In this search, the setting that changes is the share of Cl replaced by Br, and the goal is a mean nearest-neighbour distance of 2.5831 Å for MgCl2 (single layer), within 0.0080 Å. All runs use PBEsol in VASP. It helps to keep in mind that the calculations cover just 0, 25, 75 and 100 %, and nothing beyond these settings.

At 0 %, the starting point, the result is 2.4452 Å.

The first run already used a setting at one end of the available range, and its result came out too low. That leaves only settings on one side to try, so the next run uses 25 %. It gives 2.4758 Å.

Still short of the target, we push on to 75 %. The run there yields 2.5840 Å.

The value now falls within the accepted range around the target, so the search is complete after three runs.

An interpolation between the runs suggests that the value would be exactly 2.5831 Å at about 74.6 %.